Starting from 10 crystals of two elements, candidates were calculated one by one with LDA in Elk to find one with a Fermi velocity of 9.021 ×10⁵ m/s, within 0.300 ×10⁵ m/s. All crystal structures came from an earlier relaxation with PBE+D3(BJ).

The table below gives the known mean atomic mass of each candidate.

```json
[
  {"candidate": "TaS2", "structure": "CdI2 type", "mean atomic mass (u)": 81.7},
  {"candidate": "ScCl", "structure": "R-3m", "mean atomic mass (u)": 40.2},
  {"candidate": "CuCl2", "structure": "fluorite", "mean atomic mass (u)": 44.8},
  {"candidate": "NbS2", "structure": "CdI2 type", "mean atomic mass (u)": 52.3},
  {"candidate": "BiTe", "structure": "rock salt", "mean atomic mass (u)": 168.3},
  {"candidate": "CuBr2", "structure": "P4/mmm", "mean atomic mass (u)": 74.5},
  {"candidate": "TaAs2", "structure": "I4/mmm", "mean atomic mass (u)": 110.3},
  {"candidate": "NbAs2", "structure": "I4/mmm", "mean atomic mass (u)": 80.9},
  {"candidate": "PdPb2", "structure": "I4/mmm", "mean atomic mass (u)": 173.6},
  {"candidate": "WO2", "structure": "fluorite", "mean atomic mass (u)": 71.9}
]
```

For crystals of two elements, earlier results indicated that the Fermi velocity is mostly higher where the mean atomic mass is higher. This was used to pick candidates.

The first calculation, for NbAs2, gave a Fermi velocity of 8.147 ×10⁵ m/s. Since the value was too low, TaAs2 was calculated next, as its mean atomic mass of 110.3 u was higher. The result was 9.006 ×10⁵ m/s. This crystal met the target of 9.021 ×10⁵ m/s and was therefore the one sought.